I sought, among 11 crystals that contain silicon, a crystal with a formation energy of -2.72 eV/atom within 0.06 eV/atom. The formation energy was computed with MACE-MPA-0 in MACE 0.3.16, one candidate at a time. I begin with the volume per atom of the candidates, known from earlier calculations and given in the table below.

| candidate | volume per atom (Å³) |
|---|---|
| MgSiO3 (R32) | 8.9 |
| SnSiO3 (cubic perovskite) | 10.4 |
| TiVSiC (R3m) | 12.4 |
| Mo3Si (Pm-3n) | 14.9 |
| Co2IrRuSi4 (Pm) | 12.9 |
| SiSe2 (P3_121) | 26.3 |
| Ti3CdNi3Si2 (Amm2) | 14.1 |
| Ba3Al3Si2Ge (R32) | 27.7 |
| HfTaVSi6 (P2) | 14.5 |
| Fe3Ni2Ir4Si3 (P-3m1) | 12.8 |
| WSiGe (Fdd2) | 14.2 |

Earlier results for crystals that contain silicon show that those with a larger volume per atom mostly have a higher formation energy. I use this to guide the choice of the next candidate. A first calculation, for Fe3Ni2Ir4Si3, gives -0.29 eV/atom. Since the value exceeds the target, the next candidate should have a smaller volume per atom. I chose SnSiO3 (10.4 Å³) and obtained -1.82 eV/atom. A straight line through the last two results puts the target at a volume per atom of about 9.0 Å³. Of the remaining candidates, MgSiO3 comes nearest, at 8.9 Å³, and it gives -2.75 eV/atom. The search is over: this is the crystal that meets the target of -2.72 eV/atom.